## Tuning the mean nearest-neighbour distance of Sr2LiPt (Cm) by share of Sr replaced by Ca

For Sr2LiPt (Cm), we look for the share of Sr replaced by Ca that brings the mean nearest-neighbour distance to 2.8366 Å, allowing a tolerance of 0.0060 Å. Each run is a calculation with PET-OMat-S in UPET. The calculations are limited to a fixed set of settings, namely 0, 33.3, 50, 83.3 and 100 %, and no values in between are available.

The first calculation is done at 0 %. It gives 2.8954 Å.

With the first run at one end of the range and its value too high, there is only one direction left to search. 33.3 % comes next and yields 2.8407 Å.

That meets the tolerance, and we can stop after two runs.